Target: a lattice parameter c of 13.906 Å (within 0.010 Å) for KLiTa2O6 (R3). The pressure is varied and each setting is calculated with SevenNet-l3i5+D3(BJ) in SevenNet. The entries for this crystal cover 0, 1.5, 3 and 6 GPa and no other settings.

A first calculation at 0 GPa yields 13.966 Å. The last result is too high. As pressure usually shortens the lattice parameters, the next candidate is 3 GPa, whose run gives 13.858 Å. Drawing a straight line through the last two runs puts the target near 1.7 GPa. The closest available setting is 1.5 GPa, which gives 13.909 Å. With this run the target of 13.906 Å is reached within the tolerance, after three runs in all.